### Selecting from crystals of space group Cm by shear modulus

Which of 11 crystals of space group Cm has a shear modulus of 62.59 GPa, within 3.00 GPa? We calculate the shear modulus one candidate at a time with PET-OMat-S in UPET.

The table below lists the volume per atom for each candidate, taken from earlier calculations.

| candidate | volume per atom (Å³) |
|---|---|
| Ta3SbN4O4 | 13.8 |
| ZnBe2CdTe2Se2 | 24.4 |
| Al5Ga3As5N3 | 19.0 |
| Mg3Mn2CdO6 | 13.6 |
| Al3Ga3Sb2As4 | 25.7 |
| Zn3Cd3TeSe3S2 | 26.3 |
| Al2Co4Si3Ge | 12.8 |
| Zn2Hg3Se2S3 | 25.4 |
| NbW2CN2 | 11.3 |
| Zn4TeSe2S | 24.1 |
| Si4GeSnPbC5 | 14.1 |

We let earlier results guide the choice: for crystals of space group Cm, the shear modulus is mostly lower where the volume per atom is larger.

We start with Mg3Mn2CdO6, which gives 33.42 GPa. Since the value is too low, we choose NbW2CN2, with a smaller volume per atom of 11.3 Å³, and obtain 133.48 GPa. Fitting a straight line to the last two results places the target at a volume per atom of about 12.9 Å³. Al2Co4Si3Ge, at 12.8 Å³, is the closest of those left, and its result is 82.20 GPa. The results so far and the search rule put the volume per atom of the wanted crystal between 12.8 Å³ and 13.6 Å³. No untried candidate falls in that range, so the search ends without a match. The closest result belongs to Al2Co4Si3Ge, with 82.20 GPa.